At which biaxial strain in the (010) plane does the mean nearest-neighbour distance of AlCu (P-1) reach 2.4935 Å, within 0.0020 Å? We answer this with PBE calculations in GPAW. Runs can be performed at 0, +0.8, +1.6 and +2.4 %, but not at any intermediate setting.

At 0 %, the first result is 2.4743 Å.
The result so far is too low. Since stretching a crystal usually moves its atoms apart, we move to +0.8 %, which gives 2.4844 Å.
The last two runs suggest, on a straight line, a setting of about +1.52 %. We use +1.6 % and get 2.4946 Å.
This matches the target of 2.4935 Å within the tolerance, so the search ends.

The table below lists all runs described above, in the order in which they were made.

```
strain (%)	mean nearest-neighbour distance (Å)
0	2.4743
0.8	2.4844
1.6	2.4946
```